The question is which of 14 crystals of two elements has a density of 4.99 g/cm³, to within 0.40 g/cm³. The density is calculated for one candidate at a time with PBEsol in Quantum ESPRESSO. For guidance, the known mean atomic mass of each candidate:

```
candidate     structure  mean atomic mass (u)
ZrTi5             P-6m2                    55
NbP2               C2/m                    52
TiSe          NiAs type                    63
NbAu7             Im-3m                   184
Si5Sn             I-4m2                    43
ZrSe2            Pca2_1                    83
SiO2             P3_121                    20
Ga2Pt      antifluorite                   112
CdO                 R3m                    64
InMo3             Fm-3m                   101
GaP            wurtzite                    50
InBi               R-3m                   162
Li3Al2             R-3m                    15
PdRh             P4/mmm                   105
```

The choice is steered by earlier results for crystals of two elements, in which mean atomic mass and density mostly rise together, a higher mean atomic mass going with a higher density.

The calculation for Li3Al2, the first candidate, gives 1.56 g/cm³. Too low. Moving to a higher mean atomic mass, we try ZrTi5 (55 u), which gives 5.18 g/cm³. This crystal meets the target of 4.99 g/cm³, so no further candidates need checking.